For WMo3Se8 (Pmm2), the strain along [100] under uniaxial stress is changed until the density comes to 7.34 g/cm³, within 0.01 g/cm³. Method: rev-vdW-DF2. Program: VASP. Runs are available only at 0, +0.75, +1.5 and +2.25 %.

Run 1 at 0 % gives 7.44 g/cm³.

So far the value is too high. The search moves to +1.5 % because stretching a crystal usually lowers its density. Result: 7.37 g/cm³.

The last two runs, joined by a straight line, point to about +2.14 %. The closest available setting is +2.25 %, which gives 7.34 g/cm³.

That is close enough to 7.34 g/cm³. Search done after three runs.